The question was which of 9 crystals that contain tantalum had a density of 8.140 g/cm³, within 0.200 g/cm³. We calculated the density one candidate at a time, with BLYP in SIESTA.

The mean atomic mass did not need calculating. It was known for all candidates, as follows.

| candidate | mean atomic mass (u) |
|---|---|
| Ta2O5 (C2/c) | 63.1 |
| TaFePb2O6 (Fm-3m) | 74.7 |
| KNaTaNbO6 (R3) | 43.2 |
| TaNb3C2N2 (Pmm2) | 64.0 |
| TaAgO3 (cubic perovskite) | 67.4 |
| Ta2Ag (CdI2 type) | 156.6 |
| LuTaO4 (P2/c) | 70.0 |
| TaNb4VN6 (P-6) | 57.3 |
| TaW3N4 (Amm2) | 98.6 |

We relied on a trend seen in crystals that contain tantalum. Where the mean atomic mass was higher, the density was mostly higher too. The next candidate was picked on that basis. We started with Ta2Ag. It gave 13.758 g/cm³. The result was above the target. We chose TaW3N4, whose mean atomic mass was lower at 98.6 u. It gave 14.998 g/cm³. The result for TaW3N4 moved away from the target. This went against the rule of thumb. So mean atomic mass was not all that counted. The search went on. Since the value is too high, the search moves to a lower mean atomic mass. For KNaTaNbO6, with 43.2 u, 5.392 g/cm³ is obtained. A straight line through the last two results put the target at a mean atomic mass of about 59.0 u. Of the crystals left, TaNb4VN6 came nearest, with 57.3 u. It gave 8.137 g/cm³. The crystal matched the target. We stopped here.